Our aim is a minimum optical phonon frequency of 117.22 cm⁻¹ for Mg3TeC (Pm-3m), within 0.20 cm⁻¹, by choosing the biaxial strain in the (001) plane. We find the right setting through PBEsol calculations done with VASP 6.6.1. For this question, results are available only for -0.8, 0, +0.8 and +1.6 %.

Our starting point is +1.6 %. There the result is 108.36 cm⁻¹. Since the first run sat at an extreme setting and gave too low a value, only one direction is left to search. The next run used +0.8 %. It gave 113.00 cm⁻¹. A straight line through the last two runs reaches the target at about +0.07 %. The nearest setting available is 0 %, which gives 117.27 cm⁻¹. This is within the tolerance, so the search ends here.

Let us collect the runs from this section in one table, keeping the order in which they were done.

\begin{tabular}{lr}
\hline
strain (\%) & min. optical phonon at Γ (cm⁻¹) \\
\hline
1.6 & 108.36 \\
0.8 & 113.00 \\
0 & 117.27 \\
\hline
\end{tabular}